# Control of the density of Rb2S (antifluorite) by biaxial strain in the (001) plane

This search seeks the biaxial strain in the (001) plane at which the density of Rb2S (antifluorite) equals 2.883 g/cm³ within 0.006 g/cm³, computed with MS2 in GPAW 26.7.0. Calculations are available only at -1.6, -0.8, 0, +0.8 and +1.6 %.

The first run, at 0 %, gives 2.894 g/cm³.

With the value too high, the next step follows from physics: stretching a crystal usually lowers its density. Hence +0.8 %, giving 2.865 g/cm³.

No available setting reaches the target of 2.883 g/cm³ within tolerance. The results for the neighbours 0 % and +0.8 % lie on either side, with 0 % closest at 2.894 g/cm³. A straight line between them meets the target at about +0.30 %.